Here the pressure is varied until the calculated mean nearest-neighbour distance of Sc2Ge2O7 (C2/m) lies within 0.001 Å of 1.797 Å. All runs use LDA in SIESTA. Runs are possible only at the following settings: 0, 3, 6, 9 and 12 GPa.

Starting at 3 GPa, the workflow obtains 1.803 Å. The latest result is too high. The next setting is taken from the side indicated by the fact that pressure usually brings the atoms closer together, so the search proceeds to 6 GPa, where the value is 1.797 Å. Since the result falls inside the tolerance, the search is complete after two runs.